Calculations with MACE-MPA-0 in MACE were made, one candidate at a time, to find which of 11 crystals of space group P4/mmm that contain oxygen reached an elastic constant C44 of 34.0 GPa, within 4.0 GPa. Earlier calculations had provided the mean nearest-neighbour distance for every candidate. These values are given in the following table.

```
candidate   mean nearest-neighbour distance (Å)
NdTiSO2                                   2.229
Mg5HgO6                                   2.101
SrPbO2                                    2.596
Ba2CaTa3O9                                2.202
Ba3ZrSn2O9                                2.269
BaHfAl2O6                                 2.017
La2YAl3O9                                 2.038
HfAl2SnO6                                 1.995
SrCaHf2O6                                 2.231
KSn2BiO6                                  2.201
AlFeBi2O6                                 2.069
```

In selecting candidates, I relied on the trend found earlier for crystals of space group P4/mmm that contain oxygen: those with a larger mean nearest-neighbour distance mostly showed a lower elastic constant C44.

1. For the first candidate, Ba3ZrSn2O9, the calculation gave an elastic constant C44 of 78.7 GPa.
2. This was too high, so a crystal with a larger mean nearest-neighbour distance was tried next: SrPbO2, with a mean nearest-neighbour distance of 2.596 Å. It gave 36.6 GPa.

This crystal therefore matched the target of 34.0 GPa, and the search was complete after two runs.